At what biaxial strain in the (001) plane does the effective hole mass of Ga3In5Se5S3 (Pm) come to 0.307 mₑ, to within 0.005 mₑ? I looked for it with r2SCAN+D3(BJ), run in GPAW. I can only run it at 0, +1, +2 and +3 %.

I started at +3 %. That gives 0.208 mₑ. My first run sat at the very end of the available settings. Its value came out too low. So the search can only move in one direction. I ran +2 % next. The result is 0.249 mₑ. Drawing a straight line through the last two points puts the target near +0.6 %. The nearest setting I can use is +1 %. It gives 0.278 mₑ. A linear estimate through the last two runs points to about 0.0 %. 0 % is the nearest setting available, and it gives 0.310 mₑ. That is within the tolerance, so the search stops here.